Finding the strain along [010] under uniaxial stress that gives SiGe (Ama2) a chosen volume per atom

For SiGe (Ama2) I look for the strain along [010] under uniaxial stress at which the volume per atom comes to 21.202 Å³, within 0.020 Å³, using Tersoff calculations in LAMMPS. The runs I have available cover -2, -1, 0, +1 and +2 % and nothing in between.

Starting at 0 %, I find 21.275 Å³. The value so far is too high. Since stretching a crystal usually gives it more volume, I move to −2 %, which gives 21.104 Å³. If the value changed linearly, the target would be reached at about −0.9 %. The closest available setting is −1 %. It gives 21.189 Å³. The result lies within the tolerance of the target, so I am done after three runs.